Picking out one of the crystals that contain platinum by its transverse speed of sound

Which of these 16 crystals that contain platinum has a transverse speed of sound of 2.800 km/s, within 0.060 km/s? I calculated the transverse speed of sound one candidate at a time with MACE-MPA-0 in MACE. Here is the volume per atom for each candidate, taken from earlier calculations.

```
candidate	structure	volume per atom (Å³)
CoNiPt	P3m1	12.95
Ni2PtRu3Si3	Amm2	12.64
AlCuAgPt	Pmmm	14.63
FeCo5Pt6	Cmmm	13.63
VNiPt	P4/nmm	15.12
Co4PtGe	P-6m2	12.45
FePdPt2	Pmmm	14.90
Pd3PtRu2Si3	Amm2	14.19
Fe2Ni4PdPt	Pm	12.49
Au3Pt	Cu3Au type	17.41
FeCoPt2	Pmmm	13.83
CoPt3Si2Ge2	Pm	15.07
MnFePt2	Pmmm	14.43
Cu3Ag3Pt	Cmcm	15.15
PdPt3Si4	Pm	15.08
K2PtH6	Fm-3m	14.99
```

The choice leans on earlier results for crystals that contain platinum, where a larger volume per atom has mostly meant a lower transverse speed of sound.

1. Starting with Pd3PtRu2Si3, the calculated transverse speed of sound is 2.424 km/s.
2. The result is below the target, so the next candidate should have a smaller volume per atom. CoNiPt has 12.95 Å³ and comes out at 2.726 km/s.
3. A linear estimate from the two most recent results suggests a volume per atom of approximately 12.65 Å³. The nearest remaining candidate is Ni2PtRu3Si3, with 12.64 Å³, which yields 2.838 km/s.

That is the one. Finished after three runs.